**The volume per atom of crystals that contain iridium and the choice of a candidate**

Which of 13 crystals that contain iridium has a volume per atom of 17.36 Å³, within 0.20 Å³? The volume per atom is calculated with r2SCAN+SOC in the unnamed plane-wave code, one candidate at a time.

The mean atomic mass is already known for each candidate and is listed below.

```
candidate         mean atomic mass (u)
IrGeP (Pmn2_1)                    98.6
Ba2IrO4 (I4/mmm)                  75.8
BaNiIr2 (R3m)                    145.1
LaIr5 (P6/mmm)                   183.3
RhIrW6 (Pm-3)                    174.8
Ti3Ir (Pm-3n)                     84.0
V2Ir3Ru3 (R-3m)                  122.7
IrRuSiGe (P4mm)                   98.5
Ga2CuIr (P4/mmm)                  98.8
YIr5 (P6/mmm)                    175.0
NiIrSi2 (Pmc2_1)                  76.8
GaIr (Pnma)                      131.0
Ir3Ge (I4/mcm)                   162.3
```

Within crystals that contain iridium, earlier data show that crystals with a higher mean atomic mass mostly also have a larger volume per atom. This is used to direct the search.

For the first candidate, Ga2CuIr, the volume per atom is found to be 13.55 Å³. The result falls short of the target, so the search turns to a higher mean atomic mass. With Ir3Ge, whose mean atomic mass is 162.3 u, the value is 14.29 Å³. This is too low, so a crystal with a higher mean atomic mass is taken next: LaIr5, whose mean atomic mass is 183.3 u. It gives 17.83 Å³. The last two results, joined by a straight line, point to a mean atomic mass near 180.5 u. The closest remaining candidate, YIr5 (175.0 u), gives 17.22 Å³. The crystal therefore meets the requirement, and the search stops after four runs.